## A target linear thermal expansion coefficient at 300 K among crystals that contain sulfur

Question: which of 9 crystals that contain sulfur has a linear thermal expansion coefficient at 300 K of 29.27 ×10⁻⁶/K, within 0.60 ×10⁻⁶/K? The linear thermal expansion coefficient at 300 K is calculated with PET-OMAD-S in UPET 0.3.1, one candidate at a time.

The bulk modulus of every candidate is known from earlier calculations and listed below.

```
candidate	structure	bulk modulus (GPa)
Ba4TeS3	Pm-3m	40.9
Sc2SeS	P4/mmm	95.3
Ca4TeS3	Pm-3m	53.3
Na2In2Se3S	Cm	41.7
Mg3PbS4	Pm-3m	67.4
Na8SeS3	Pm-3m	28.6
Sr4TeS3	Pm-3m	46.4
PdAsS	P2_13	109.8
Zn2HgSe2S	I-4m2	62.3
```

Earlier results for crystals that contain sulfur show that a higher bulk modulus mostly goes with a smaller linear thermal expansion coefficient at 300 K, which guides the choice.

First candidate: PdAsS, with a linear thermal expansion coefficient at 300 K of 8.79 ×10⁻⁶/K.

The result is too low. Next comes Na8SeS3, whose bulk modulus is lower (28.6 GPa). It gives 29.20 ×10⁻⁶/K.

This crystal fits the target, so the search stops here.